On the pressure required for a prescribed lattice parameter b of Si2GeO6 (C222)

For Si2GeO6 (C222), the pressure is sought at which the lattice parameter b comes to 8.91 Å, with a tolerance of 0.04 Å. The runs are LDA calculations performed in CP2K. Within the present scheme, calculations are possible exclusively at 0, 3, 6, 9 and 12 GPa.

The first run, at 12 GPa, gives 8.12 Å.

The current value is too low. It is known that pressure usually shortens the lattice parameters. The search therefore moves to 9 GPa, which yields 8.41 Å.

A linear estimate from the last two runs gives about 3.8 GPa. Since 3 GPa is the nearest available setting, it is used next, yielding 8.76 Å.

A straight line through the last two runs reaches the target at about 0.4 GPa. The nearest available setting, 0 GPa, gives 8.89 Å.

With this result inside the tolerance, the search ends.